Here the biaxial strain in the (010) plane serves as the setting to be tuned. The goal is a volume per atom of 11.70 Å³ for Si2GeN4 (Pm), within 0.02 Å³, as calculated with GFN1-xTB in tblite 0.8.0. Only the settings -2.25, -1.5, -0.75 and 0 % are accessible in the calculations.

A first calculation is made at -1.5 %. It yields 11.56 Å³.
It is known that stretching a crystal usually gives it more volume. With the current value too low, this fixes the side on which the next setting lies. The run at -0.75 % gave 11.69 Å³.
This value is within the tolerance. The search ends after two runs.